Matching a prescribed formation energy within a set of crystals of space group I4/mmm

The aim is a formation energy of −1.4817 eV/atom (within 0.0800 eV/atom) among 13 crystals of space group I4/mmm. MACE-MPA-0 calculations in MACE 0.3.16 treat one candidate at a time. For each candidate, the mean nearest-neighbour distance from earlier calculations is shown below.

| candidate | mean nearest-neighbour distance (Å) |
|---|---|
| SrFeSnBi | 2.9744 |
| Fe12PdPt3 | 2.6337 |
| Zn4Bi2O | 2.3328 |
| CuPt2 | 2.6761 |
| Ag2HgO2 | 2.2043 |
| LiAu8 | 2.8703 |
| Ba2IrO4 | 2.2320 |
| ZrTiGe | 2.6664 |
| Y2InTl5 | 3.3595 |
| Ti3CN2 | 2.1144 |
| NdRh2Si2 | 2.5736 |
| Sr3Al2O6 | 2.0525 |
| SrMnPb2 | 3.1101 |

For crystals of space group I4/mmm, earlier results show that a larger mean nearest-neighbour distance mostly goes with a higher formation energy. This trend guides the choice of the next candidate.

Starting with Sr3Al2O6 yields −3.0385 eV/atom. Since the value is too low, CuPt2 is tried next, having a larger mean nearest-neighbour distance of 2.6761 Å. It yields −0.1043 eV/atom. A straight line through the last two results puts the target at a mean nearest-neighbour distance of about 2.3834 Å. Closest among those left is Zn4Bi2O (2.3328 Å), which gives −0.2194 eV/atom. Next is Ti3CN2, whose mean nearest-neighbour distance of 2.1144 Å is smaller. Its result is −1.5257 eV/atom. This crystal is the one sought, and the search ends after four runs.